For Ge5Sn3 (Cm), we search for the share of Ge replaced by Si that yields a volume per atom of 27.8 Å³, allowing a deviation of 0.1 Å³. Each trial is a calculation with PET-MAD-S 1.6 in UPET. A run is possible at each of 0, 40, 60, 80 and 100 %, and these are the only settings we can use.

A first calculation at 80 % returns 25.7 Å³.

So far the value is below the target. To learn which way to go, we make a second run at 40 %, and it returns 26.7 Å³.

That step was in the right direction but too small, and a run further along at 0 % yields 27.8 Å³.

Since this is within the tolerance, no further runs are needed, and the search ends after three runs.

To close this part, the table below summarizes every run in the sequence in which it was carried out.

<table>
<tr><th>share replaced (%)</th><th>volume per atom (Å³)</th></tr>
<tr><td>80</td><td>25.7</td></tr>
<tr><td>40</td><td>26.7</td></tr>
<tr><td>0</td><td>27.8</td></tr>
</table>